We search 13 crystals that contain arsenic for a band gap of 1.374 eV. The tolerance is 0.090 eV. Candidates are calculated one at a time with TPSS in VASP 6.6.1. Before these calculations, all structures had been relaxed with r2SCAN. For each candidate, the mean atomic mass is already known:

| candidate | structure | mean atomic mass (u) |
|---|---|---|
| Al2AsP | F-43m | 39.96 |
| ScAl2InAs4 | P4/mmm | 64.18 |
| TaNb3As2P2 | Cm | 83.93 |
| Al5Ga3Sb2As6 | Cm | 64.82 |
| In2AsP | P2_13 | 83.88 |
| AlGa5As2P4 | Cm | 54.11 |
| Mn3PtAs | P-4m2 | 86.96 |
| TaAsO5 | C2/c | 47.98 |
| Al5Ga3Sb3As5 | Cm | 67.75 |
| In5SbAs4 | I-4m2 | 99.55 |
| NbAsO4 | P-1 | 38.64 |
| Al5InAs6 | Pm | 58.27 |
| In4Sb3As | P-43m | 112.44 |

Among crystals that contain arsenic, a higher mean atomic mass mostly goes with a smaller band gap. Earlier results show this. It guides which candidate to try next.

We calculate In5SbAs4 first. Its band gap is 0.000 eV. We are below the target. We pick a crystal with a lower mean atomic mass. That is Al5Ga3Sb3As5, with 67.75 u, and it gives 0.416 eV. The result is too low. TaAsO5 has a lower mean atomic mass, namely 47.98 u. It comes out at 3.735 eV. Linear estimate from the last two results: mean atomic mass about 62.04 u. Closest remaining candidate ScAl2InAs4 (64.18 u) gives 0.000 eV. The linear estimate from the last two results is a mean atomic mass of about 58.22 u. Among the remaining candidates, Al5InAs6 is nearest, with 58.27 u. The result is 1.352 eV. That crystal meets the target of 1.374 eV. The search ends after five runs.